Which of 14 crystals of four elements has an elastic constant C13 of 82.5 GPa, within 3.0 GPa, is determined by calculating the elastic constant C13 of one candidate at a time with MACE-MPA-0 in MACE 0.3.16. Values of volume per atom for the candidates, as obtained in earlier calculations, are collected below.

```
candidate           volume per atom (Å³)
NaScPBr (R3m)                      24.16
AlIn2AsP2 (I-4m2)                  25.32
Mg3Cu5SeS7 (P3m1)                  20.36
ZnAlSeN (R3m)                      15.71
Al6As3P2N (P31m)                   19.67
CaTaB4C4 (P4/m)                     8.98
Al2NiAgRu (I4mm)                   14.33
CsAuC2N2 (R-3)                     29.16
K2WCl2F4 (P4/mmm)                  21.76
NaAgBrCl (R3m)                     24.77
Ca8ZnSnO10 (R-3m)                  13.97
Zn3GaAu3Sb (R3m)                   18.98
RbLaGe2O6 (P4/mmm)                 11.85
Cs2Zn3N2O (P6/mmm)                 29.34
```

Earlier results for crystals of four elements show that those with a larger volume per atom mostly have a lower elastic constant C13. This guides the choice of candidates. The search begins with Al6As3P2N, which gives 56.8 GPa. This is below the target, so a crystal with a smaller volume per atom is taken next: Al2NiAgRu, with a volume per atom of 14.33 Å³. It gives 84.6 GPa. This lies within the tolerance, which identifies this crystal as the one sought.